Using HSE06@PBE in GPAW 26.7.0, we look for the strain along the line at right angles to a shortest lattice vector under uniaxial stress that gives Ga2InTeSe2 (single layer) a band gap of 1.760 eV, within 0.010 eV. A word on the structures: they were relaxed with r2SCAN before the calculations reported here. Only a discrete set of settings can be examined here, namely 0, +1, +2 and +3 %.

The search starts at 0 %, where the calculation gives 1.886 eV. A value that is too high at the very edge of the range leaves only one side to search. Of the settings on that side, +1 % comes next. It gives 1.824 eV. A linear estimate from the last two runs places the target near +2.0 %. We take the nearest available setting, +2 %, and obtain 1.756 eV. This is close enough to the target, and no further run is needed.